The goal is a bulk modulus of 230.7 GPa, within 8.0 GPa. There are 13 crystals that contain carbon to choose from, and each is calculated with PET-OMat-S in UPET only when needed. Known from earlier calculations, the formation energy of each candidate is given in the following table.

| candidate | structure | formation energy (eV/atom) |
|---|---|---|
| Ti2Mo2CN3 | P3m1 | -0.80 |
| LaC2 | I4/mmm | -0.24 |
| Ti2SiC | R-3m | -0.74 |
| InSiCN | P3m1 | -0.06 |
| Si6GeSnC4 | Cm | 0.25 |
| HfTiC2 | C2/m | -0.89 |
| Zr5Al2C3 | R-3m | -0.76 |
| NbCr3C4 | Pmmm | 0.04 |
| Ta8NbWC10 | P2/m | -0.54 |
| Ge2Sn3C | I-4m2 | 0.45 |
| Sn2PbC3 | P3m1 | 0.98 |
| ScNi6C2S2 | Pm | -0.19 |
| Zr3Al2W3C4 | P-3m1 | -0.43 |

Among crystals that contain carbon, earlier results show that a higher formation energy mostly goes with a lower bulk modulus. We use this to choose the next candidate.

As a first candidate, Ta8NbWC10 gives 323.4 GPa. Since the result is too high, we pick a crystal with a higher formation energy, namely NbCr3C4 (0.04 eV/atom), and get 226.7 GPa. Here the search ends, since this is the crystal we wanted.